I sought the pressure at which the Debye temperature of Pt3Sn (Cu3Au type) reaches 261 K within 2 K, using PET-OMAD-S calculations in UPET. Calculations can be carried out only at the following settings: 0, 3, 6, 9 and 12 GPa.

The initial calculation at 0 GPa resulted in 244 K. My first run, at an end of the range of settings, fell short of the target. With every remaining setting on one side of it, I continued with 3 GPa and obtained 251 K.

A straight line through the last two runs reaches the target at about 7.3 GPa. The nearest available setting is 6 GPa, which gave 260 K. With this value inside the tolerance, I stopped the search after three runs in total.